Finding the share of Se replaced by S that gives Rb2Se (antifluorite) a set band gap

At which share of Se replaced by S does the band gap of Rb2Se (antifluorite) reach 2.594 eV, within 0.010 eV? HSE06@PBE calculations in GPAW 26.7.0 answer this. Structures were relaxed beforehand with PBE. No setting other than 0, 25, 50, 75 and 100 % can be run.

A first calculation at 50 % yields 2.705 eV. The value is too high, and with only one run the direction is open, so a second run is made at 75 %. Result: 2.780 eV. Since the step went the wrong way, 25 % on the other side is next. It gives 2.649 eV. The linear estimate from the last two runs is about 4 %, so the next run is at 0 %, the closest available setting: 2.598 eV. That meets the target 2.594 eV within the tolerance. Search complete after four runs.